At which strain along [100] under uniaxial stress does the transverse strain of Y3Al2GaIn2N8 (Cm) reach -0.314 %, within 0.040 %? Calculations with PBEsol in the unnamed code answer this. Calculations can only be carried out at the following settings: -2.4, -1.2, +1.2 and +2.4 %.

The first run, at -1.2 %, gives 0.207 %.

It is known that a crystal that is stretched in one direction usually shrinks across it. Since the value so far is too high, this points the search toward +1.2 %, and that setting gives -0.178 %.

A linear estimate based on the last two runs gives about +2.0 %. Running at the nearest setting, +2.4 %, yields -0.297 %.

This meets the target of -0.314 % within the tolerance, and the search ends.

The table below lists every run described above, in the order in which it was made.

| strain (%) | transverse strain (%) |
|---|---|
| -1.2 | 0.207 |
| 1.2 | -0.178 |
| 2.4 | -0.297 |